The aim here is to find the biaxial strain in the (0001) plane for which MoN (P6_3/mmc) has a volume per atom of 9.594 Å³, within 0.020 Å³, using PBEsol calculations in the unnamed plane-wave code. Runs are limited to -1.6, -0.8, 0, +0.8 and +1.6 %, and no intermediate settings are available.

The first run, at 0 %, gives 9.810 Å³. So far the value is too high. It is known that stretching a crystal usually gives it more volume. The search therefore moves to -0.8 %, which gives 9.697 Å³. A straight line through the last two runs reaches the target at about -1.53 %. The nearest available setting is -1.6 %, which gives 9.586 Å³. This agrees with the target of 9.594 Å³ within the tolerance, and the search ends after three runs.